# A screen of crystals of three elements for a chosen minimum direct gap

Using CP2K with PBEsol, we go through 14 crystals of three elements, one at a time, to find a minimum direct gap of 1.604 eV within 0.200 eV.

For each candidate, the volume per atom is known from earlier calculations and appears below.

\begin{tabular}{lrr}
\hline
candidate & structure & volume per atom (Å³) \\
\hline
MgSiN2 & Pna2\_1 & 10.83 \\
Y2MgO4 & I4/mmm & 11.93 \\
LiGaC & P6\_3/mmc & 12.25 \\
K3LiO2 & Pn-3m & 19.05 \\
AlAgO2 & R-3m & 11.12 \\
LiAlO2 & P4\_12\_12 & 10.62 \\
LaAlO3 & I4/mcm & 10.95 \\
TaAlO4 & C2/m & 11.78 \\
CdPtH6 & R-3 & 8.93 \\
CaMgO2 & R-3m & 11.51 \\
WSnO5 & I4mm & 18.86 \\
HfSnS4 & Pc & 20.64 \\
Li2SiO3 & Cmc2\_1 & 9.96 \\
Si3Ge4Sn & I-42m & 23.66 \\
\hline
\end{tabular}

Among crystals of three elements, a larger volume per atom has mostly gone with a smaller minimum direct gap in earlier results, which helps us decide what to try. Our first calculation is for MgSiN2, and it gives a minimum direct gap of 4.253 eV. Too high. We move to WSnO5, whose volume per atom is larger at 18.86 Å³, and get 1.951 eV. A straight line through the last two results puts the target at a volume per atom of about 20.07 Å³. Of the crystals left, HfSnS4 comes nearest, at 20.64 Å³, and gives 0.595 eV. Drawing a straight line through the two latest results suggests a volume per atom of about 19.32 Å³. The closest remaining candidate is K3LiO2 (19.05 Å³), which gives 1.582 eV. With this result within the tolerance, we have found our crystal after four runs in total.